Which pressure gives SiGe (zinc blende) the wanted minimum direct gap

The target is a minimum direct gap of 2.30 eV for SiGe (zinc blende), with a tolerance of 0.04 eV. The setting varied is pressure. Each run is an LDA calculation in Quantum ESPRESSO. Runs are available only at 0, 2, 4 and 6 GPa.

At 0 GPa, the first result is 1.72 eV.

The search began at the end of the range. That first value was too low. So the remaining settings all lie on one side. Next comes 2 GPa, which gives 1.95 eV.

Not far enough yet. The next setting is 6 GPa, further in the same direction. It gives 2.38 eV.

Since the target falls between the values at 2 GPa and 6 GPa, the next setting is 4 GPa. It gives 2.17 eV.

4 GPa and 6 GPa are neighbouring settings. The target of 2.30 eV lies between their results. Neither result is within the tolerance. The closer one is 6 GPa, with 2.38 eV. A straight line between the two results reaches 2.30 eV at about 5.2 GPa.